We run FLEUR MaX-R8.1 with PBEsol at several values of the biaxial strain in the (0001) plane until the minimum direct gap of Li3SbS3 (R-3) lies within 0.01 eV of 2.26 eV. Before these calculations, we relax the crystal structures with r2SCAN. Runs are possible only at -2, -1, 0, +1 and +2 %, and the search therefore stays within this set.

At +2 %, the first calculation yields 2.15 eV. The first run uses the outermost setting and returns a value that is too low, so every remaining candidate lies on one side of it. The next run uses 0 % and gives 2.23 eV. A linear estimate from the last two runs places the target near -0.7 %. We run at -1 %, the closest setting available, and obtain 2.27 eV. With this result inside the tolerance around the target of 2.26 eV, the search concludes after three runs.

The following table records each run in the sequence in which it takes place.

```
strain (%)  minimum direct gap (eV)
2                              2.15
0                              2.23
-1                             2.27
```